**A target basal-plane Drude plasma energy among crystals that contain ruthenium**

Among 17 crystals that contain ruthenium, we look for one with a basal-plane Drude plasma energy of 6.34 eV, to within 0.20 eV. Candidates are calculated one after another with r2SCAN in VASP. Earlier calculations give the volume per atom for each candidate, as listed below.

| candidate | structure | volume per atom (Å³) |
|---|---|---|
| AlRu3W2 | P4/mmm | 14.297 |
| RuWN | P4/nmm | 11.561 |
| PtRu | WC type | 14.453 |
| TaAl2Ru | I-4m2 | 15.109 |
| NbGaRhRu | P4mm | 14.675 |
| TiCuRuW | P4mm | 14.289 |
| TiTaRu2 | P4/mmm | 15.086 |
| TiNbRu2 | P4/mmm | 15.081 |
| TaRuN | P4/nmm | 11.999 |
| AlRhRuW | P4mm | 13.992 |
| Ru2SiGe3 | P3m1 | 16.956 |
| TiAl2Ru3 | P4/mmm | 13.683 |
| TaAlRhRu | P4mm | 14.559 |
| Ta2CuRu | P4mm | 15.374 |
| Ti2AlRu3 | P4/mmm | 14.068 |
| NbRu2 | I4/mmm | 15.149 |
| Ru2Mo | I4/mmm | 14.320 |

Among crystals that contain ruthenium, a larger volume per atom has mostly gone with a lower basal-plane Drude plasma energy in earlier results. The search uses this as a guide.

TaAlRhRu is calculated first and gives 4.87 eV. Too low. Next is a crystal with a smaller volume per atom, namely TiAl2Ru3 (13.683 Å³), which gives 6.27 eV. The result is within the tolerance, so this is the crystal that was looked for.